At which biaxial strain in the (001) plane does the density of Ba2ZrSnO6 (Fm-3m) reach 6.51 g/cm³, within 0.01 g/cm³? Calculations with rigid-ion Morse in LAMMPS answer this. The available settings are limited to -1, 0, +1 and +2 %.

The first run, at 0 %, gives 6.70 g/cm³.

So far the value is too high. It is known that stretching a crystal usually lowers its density. This points to +2 % as the next setting. The result is 6.51 g/cm³.

This meets the target of 6.51 g/cm³. The search took two runs.